Our goal is to find, among 15 crystals of three elements, a crystal with a minimum direct gap of 4.09 eV, to within 0.20 eV. The minimum direct gap is calculated with HSEsol in VASP, one candidate at a time. One thing to keep in mind is that the structures were relaxed with r2SCAN before these calculations were done. The mean atomic mass is known for each crystal on the list:

```
candidate         mean atomic mass (u)
FeSb2S4 (Pnma)                      61
AlIn2As3 (I-4m2)                    80
Hf2N2O (C2/m)                       80
Na3ScF6 (Fm-3m)                     23
MgTiO3 (R-3)                        24
BaTiO3 (I4/m)                       47
Pb3Te2Se (C2/m)                    159
TaAlO4 (I4_1md)                     45
TiZnO3 (R-3)                        32
Cd4SeS3 (Pm)                        78
Al5BN6 (P3m1)                       19
ZrTi3O8 (C222)                      30
YSc2N3 (I4/mmm)                     37
Ge2Sb2Se5 (Cm)                      87
CsPbBr3 (Pnma)                     116
```

Earlier results for crystals of three elements show that those with a higher mean atomic mass mostly have a smaller minimum direct gap, and we use this to guide the choice.

We begin with MgTiO3. The calculation gives 5.17 eV.

The result exceeds the target. The next choice, TaAlO4, has a higher mean atomic mass of 45 u and gives 4.12 eV.

That matches the target of 4.09 eV, and we can stop after two runs.